### Matching a required Young's modulus within a set of crystals of space group Cc

Among 15 crystals of space group Cc, one is sought whose Young's modulus equals 154 GPa within 6 GPa. The candidates are calculated one after the other with MACE-MPA-0 in MACE.

Earlier calculations provide the volume per atom for every candidate, as shown below.

```
candidate     volume per atom (Å³)
Sc4Ga2Ge3O15                 12.54
Na4GeO3                      15.96
Al3AsP2                      21.50
Si2PbN4                      12.09
Ca2MgTe3                     41.28
AlGaInAs3                    25.44
Ca2MgSe3                     32.69
AlInO3                       15.53
Lu4NbAlO10                   14.24
Mg2SiGeO6                    10.98
GeSe4C                       28.64
Na3PSe2S2                    23.77
YMg2NbO6                     13.57
In2PbO4                      19.45
PdPtSi2                      14.95
```

Among crystals of space group Cc, the Young's modulus has in earlier results mostly fallen as the volume per atom rises, and the search is guided accordingly.

The first candidate is AlInO3, whose Young's modulus comes out as 100 GPa. The result lies below the target. The next choice is therefore Mg2SiGeO6, whose volume per atom of 10.98 Å³ is smaller. Its result is 167 GPa. The last two results, joined by a straight line, point to a volume per atom of about 11.86 Å³. The nearest candidate left is Si2PbN4 (12.09 Å³), which gives 165 GPa. The value is too high. Taking YMg2NbO6 next, whose volume per atom is 13.57 Å³ and thus larger, gives 89 GPa. Since the value is too low, a candidate with a smaller volume per atom is chosen, namely Sc4Ga2Ge3O15 (12.54 Å³). The calculation gives 154 GPa. This lies within the tolerance, and the crystal is accordingly the one sought.